Matching a target formation energy within a set of crystals that contain carbon

Which of 15 crystals that contain carbon has a formation energy of -0.09 eV/atom, within 0.02 eV/atom? Candidates were calculated one after another with r2SCAN+D4 in the unnamed plane-wave code.

For each candidate, the table below lists the mean nearest-neighbour distance from earlier calculations.

```
candidate     structure  mean nearest-neighbour distance (Å)
HgH4C3NCl2          P-1                               1.4824
H8C13S             P2/c                               1.1836
SiC                 R3m                               1.8807
H8C13O             P2/c                               1.1647
H3SeC4           P2_1/c                               1.2156
LiH3CO3          Pna2_1                               1.1970
HgH4C3Br2N          P-1                               1.5163
H3C4S2NO            P-1                               1.2938
CsCN               Amm2                               1.8643
SiC            wurtzite                               1.8788
H8SeC13            P2/c                               1.1904
H3Se2C4NO           P-1                               1.3199
H3C4O            P2_1/c                               1.1487
SiC         zinc blende                               1.8821
TeH3C4           P2_1/c                               1.2415
```

For crystals that contain carbon, earlier results indicate that the formation energy is mostly lower where the mean nearest-neighbour distance is larger. This served as a guide in the search. With H8C13S as the first candidate, the formation energy is -0.02 eV/atom. Being too high, the value calls for a larger mean nearest-neighbour distance. For TeH3C4, with 1.2415 Å, the result is 0.18 eV/atom. This step, to TeH3C4, went against the rule of thumb, indicating that the mean nearest-neighbour distance alone does not decide. The search was continued. Next, HgH4C3NCl2 was chosen for its larger mean nearest-neighbour distance of 1.4824 Å, since the previous value was too high. It yields -0.31 eV/atom. Assuming a linear relation between the last two points, the target corresponds to a mean nearest-neighbour distance of roughly 1.3742 Å. Among the candidates left, H3Se2C4NO is closest at 1.3199 Å, and it yields -0.10 eV/atom. Accordingly, this is the crystal being sought, found after four runs.